### Locating a crystal of a given minimum direct gap among crystals that contain aluminium

Which of 14 crystals that contain aluminium reaches a minimum direct gap of 3.000 eV within 0.100 eV? We answer this by calculating each candidate in turn with r2SCAN+rVV10 in VASP. We take the crystal structures as relaxed with r2SCAN and do not relax them again. We start from the mean atomic mass, which the table gives for each candidate.

```
candidate    structure  mean atomic mass (u)
AlBiO3        P6_3/mmc                    57
AlGaIn2O6        P-6m2                    42
Al2Ga3Sb5         Imm2                    87
Al3Ga5N8          P3m1                    34
AlGa3As3N         Pmm2                    59
Al3In5N8          P3m1                    48
TaNbAl2O8         Immm                    38
Sc2AlInN4           Cm                    36
ZnAl4CdSe8          C2                    66
Al5GaAs2P4          Cm                    40
Y3Sc3AlN7           Cm                    38
Al2O3           Cmc2_1                    20
AlIn3As4          P3m1                    84
AlGa4In3As8         Pm                    78
```

Among crystals that contain aluminium, a higher mean atomic mass mostly goes with a smaller minimum direct gap, according to earlier results. The search uses this to pick the next candidate. Our first calculation, on AlGa4In3As8, returns 0.289 eV. Since the value lies below the target, we choose a lower mean atomic mass and calculate Al3Ga5N8 (34 u), which gives 2.996 eV. This crystal is the one the search looks for, so it ends here.